I go through 11 crystals that contain zinc one by one, calculating the band gap with PBEsol in VASP, until one is within 0.100 eV of 1.571 eV.

From earlier calculations I already have the mean nearest-neighbour distance of each candidate:

```
candidate	structure	mean nearest-neighbour distance (Å)
Li2Zn	P6/mmm	2.567
Mg5Zn5Au2	Pm	2.741
ZnSnPbCl6	P312	2.553
Zn3AsP	P-6m2	2.374
MgZn3C4N8	R-3m	1.467
MgZn2GeO4	Pm	1.966
Zn3SnO	Pm-3m	2.311
Mg5ZnAl4N8	P1	1.951
ZnCdRh4O8	F-43m	2.037
ZnS	P6_422	2.356
TiZn2GeO6	R3	1.902
```

My choice follows earlier results for crystals that contain zinc, in which a larger mean nearest-neighbour distance mostly came with a smaller band gap.

First candidate: Li2Zn. Its band gap comes out as 0.000 eV.

That is below the target. I move to a smaller mean nearest-neighbour distance and take Mg5ZnAl4N8 (1.951 Å), which gives 2.394 eV.

The linear estimate from the last two results is a mean nearest-neighbour distance of roughly 2.163 Å. The closest remaining candidate is ZnCdRh4O8, at 2.037 Å. Result: 0.702 eV.

A straight line through the last two results puts the target at a mean nearest-neighbour distance of about 1.993 Å. Of the candidates left, MgZn2GeO4 is nearest (1.966 Å), and it gives 1.594 eV.

This crystal meets the target of 1.571 eV, and the search is over.